## Search for a target density of states near the Fermi level among crystals of two elements

Among 14 crystals of two elements, a crystal is sought whose density of states near the Fermi level equals 0.65 states/eV per atom, within 0.03 states/eV per atom. Each candidate is calculated in turn with RPBE in ABINIT 10.8.3. Before these calculations, all structures had been relaxed using PBEsol. The table below gives the mean atomic mass of each candidate, which is available in advance.

| candidate | structure | mean atomic mass (u) |
|---|---|---|
| Ru3W2 | I4/mmm | 134.18 |
| TaSi | I-4m2 | 104.52 |
| MoN | NiAs type | 54.98 |
| SiGe | I-4m2 | 50.36 |
| SiSn | I-4m2 | 73.40 |
| TaNb | Cmmm | 136.93 |
| SiPb | I-4m2 | 117.64 |
| ZrSi2 | Fddd | 49.13 |
| TaW | Cmmm | 182.39 |
| PbH4 | Cmcm | 42.25 |
| Si3Sn | Pmma | 50.74 |
| TaMo | Cmmm | 138.45 |
| Ge5Sn3 | P3m1 | 89.91 |
| MgBi | WC type | 116.64 |

Earlier results for crystals of two elements show that those with a higher mean atomic mass mostly have a higher density of states near the Fermi level, and this guides the choice.

Calculation begins with TaSi, which gives 0.50 states/eV per atom. Too low a result leads to SiPb, a candidate with a higher mean atomic mass (117.64 u). The calculation gives 0.46 states/eV per atom. The rule of thumb fails for SiPb, whose result moved away from the target, indicating that the mean atomic mass does not account for everything. More candidates follow. A higher mean atomic mass is needed after this low result, and TaMo, at 138.45 u, is calculated next, giving 0.67 states/eV per atom. The result matches the target of 0.65 states/eV per atom within the tolerance, so this is the crystal that was looked for.